The aim is to find the pressure at which BaCaZr2O6 (P4/mmm) has a density of 5.51 g/cm³, within 0.02 g/cm³. The runs use PBE in GPAW. Calculations are available only at 0, 2.5, 5 and 10 GPa.

The first run is made at 0 GPa. The result is 5.20 g/cm³.

The result so far was too low. Since pressure raises the density, the next run used 2.5 GPa. It gave 5.28 g/cm³.

A linear estimate from the last two runs puts the target near 9.7 GPa. The closest setting is 10 GPa, which gives 5.51 g/cm³.

This is close enough to the target. The search took three runs in all.